Target: a density of 6.69 g/cm³ for ReWMo2S8 (P3m1), within 0.01 g/cm³, set by biaxial strain in the (0001) plane. Runs use PBE+D3(BJ) in GPAW 26.7.0. Settings other than -1, -0.5, 0, +0.5 and +1 % are not available.

The first run, at 0 %, gives 6.59 g/cm³.

With the value too low and given that stretching a crystal usually lowers its density, the next run uses -1 %. It gives 6.69 g/cm³.

The target 6.69 g/cm³ is met within the tolerance, which ends the search after two runs.